Which of the crystals of space group C2 reaches the wanted bulk modulus

Among 14 crystals of space group C2, which has a bulk modulus of 130.3 GPa, within 5.0 GPa? To find out, we calculated the bulk modulus of one candidate at a time with PET-OMAD-S in UPET.

The table below gives the volume per atom for each candidate, as obtained in earlier calculations.

```
candidate	volume per atom (Å³)
TiTaSi2Ge2	14.85
Al2GaIn2Sb4As	29.73
Zn2Si2AsP3	19.32
MgZnSi2Sb2As2	25.26
Al2Ga2InSb4As	28.58
AlAgSiTe2Se2	26.75
AlGa2In3Sb6	31.58
Ta3NbP4	15.48
LaYNb2O8	12.97
Sc2BiSbS4	23.36
Cd2AsP3	22.44
MgHgSnSe2S2	26.64
Li2In4Bi2Se3S	28.79
BeAg2SiS4	18.77
```

In earlier results for crystals of space group C2, the volume per atom and the bulk modulus mostly move in opposite directions, so that a larger volume per atom goes with a lower bulk modulus. We use this to pick candidates.

The search begins with Al2Ga2InSb4As. Its bulk modulus is 50.2 GPa. This is below the target, so we turned to BeAg2SiS4, whose volume per atom of 18.77 Å³ is smaller. Its result is 62.7 GPa. This is too low, so the next candidate should have a smaller volume per atom. We chose LaYNb2O8, with a volume per atom of 12.97 Å³, which gives 130.6 GPa. With this result, the crystal is identified after three runs.